## Target substitution energy among cadmium-doped crystals that contain phosphorus

Among 9 cadmium-doped crystals that contain phosphorus, I search for a substitution energy of 0.8 eV within 0.1 eV, using PBE in GPAW for one candidate after another.

From earlier calculations, I already have the change in volume per atom for every candidate:

```
candidate    crystal structure                      defect  change in volume (%)
Al2In3As3P2                R3m  Cd-doped, cell of 30 atoms                 −0.23
BPO4                       I-4  Cd-doped, cell of 30 atoms                 15.64
Al3As2P                   Imm2  Cd-doped, cell of 30 atoms                  1.32
AlIn5P6                     Pm  Cd-doped, cell of 24 atoms                 −0.24
MgCuP                     Pnma  Cd-doped, cell of 24 atoms                  4.21
Al7As6P                   Imm2  Cd-doped, cell of 28 atoms                  1.43
ZnSnAsP                   Pmm2  Cd-doped, cell of 32 atoms                  1.41
Au2P3                     C2/m  Cd-doped, cell of 30 atoms                  0.91
In3AsP2                   P3m1  Cd-doped, cell of 24 atoms                 −0.32
```

I chose candidates with this in mind: among cadmium-doped crystals that contain phosphorus, earlier results show that the substitution energy is mostly higher where the change in volume per atom is larger.

My first calculation is for Cd-doped Al7As6P and gives 1.6 eV. Too high, so next comes Cd-doped In3AsP2 with a smaller change in volume per atom of −0.32 %, giving 0.8 eV. This is the crystal I was looking for.